To locate the biaxial strain in the (0001) plane that brings the band gap of ScGa2InO6 (P3m1) to 4.83 eV (tolerance 0.01 eV), we carried out a series of r2SCAN0 calculations with VASP. Prior to these calculations, the geometries were relaxed with PBEsol. Calculations are available only at the following settings: -0.5, 0, +0.5 and +1 %.

We began at +1 %, which yields 4.63 eV.
A value below the target at the limiting setting restricted the search to the settings on the opposite side. Accordingly, +0.5 % was chosen for the second run, and it gave 4.70 eV.
A linear estimate from the last two results places the target near -0.43 %. At the closest available setting, -0.5 %, we obtain 4.83 eV.
This agrees with the target of 4.83 eV within the tolerance, and the search ends after three runs.